# Which value of the biaxial strain in the (11-20) plane brings LiTaO3 (R3c) to the wanted band gap

The question was what biaxial strain in the (11-20) plane brings the band gap of LiTaO3 (R3c) to 5.55 eV, give or take 0.02 eV. I searched for the answer with HSE06@PBE in GPAW. The structures themselves come from an earlier relaxation with PBEsol. Of all the settings, only -2.4, -1.2, 0, +1.2 and +2.4 % are open to me for runs.

I began with 0 %, which gave 5.75 eV. Since the value was too high and one run says nothing about the direction, I checked -2.4 % too and found 5.86 eV. That moved away from the target. I switched to +1.2 %, on the other side, and got 5.63 eV. The last two runs, joined by a straight line, point to about +2.5 %. I went with +2.4 %, the closest I could do, which gave 5.54 eV. Close enough to the target, so I stopped here.